This entry searches for the biaxial strain in the (001) plane at which Si3Ge (P-4m2) has a density of 3.211 g/cm³, within 0.004 g/cm³. All runs use Tersoff in LAMMPS 22 Jul 2025. Runs are available only at -2.4, -1.6, -0.8 and 0 %.

The first run is at 0 %. It gives 3.155 g/cm³. So far the value is too low. The search moves to -1.6 % because stretching a crystal usually lowers its density. Result: 3.210 g/cm³. This is within the tolerance. The search ends.